We want the biaxial strain in the (0001) plane at which NaBiS2 (R-3m) has a volume per atom of 22.59 Å³, give or take 0.04 Å³. I used LDA in SIESTA to find it. At the moment the only settings I can compute are -1.6, -0.8, 0, +0.8 and +1.6 %.

Starting at +0.8 %, I got 23.16 Å³. The current value is too high. The relevant fact here is that stretching a crystal usually gives it more volume. Following it, the next setting is 0 %. That run gives 22.97 Å³. A straight line through the last two runs reaches the target at about -1.60 %. The nearest available setting is -1.6 %, which gives 22.57 Å³. This is close enough to 22.59 Å³. The search ends after three runs.